The task is to find the biaxial strain in the (10-10) plane at which AlGaInP3 (P3m1) has a volume per atom of 22.434 Å³, to within 0.050 Å³. The volume per atom is calculated with PBE in CP2K 2026.2. The available settings are -1, 0, +1 and +2 %, and no other values can be run.

The search begins with a run at 0 %, which gives 22.750 Å³. It is known that stretching a crystal usually gives it more volume. Since the value so far is too high, this points the search toward −1 %, and that setting gives 22.443 Å³. No more runs are needed, since this result is within the tolerance of the target.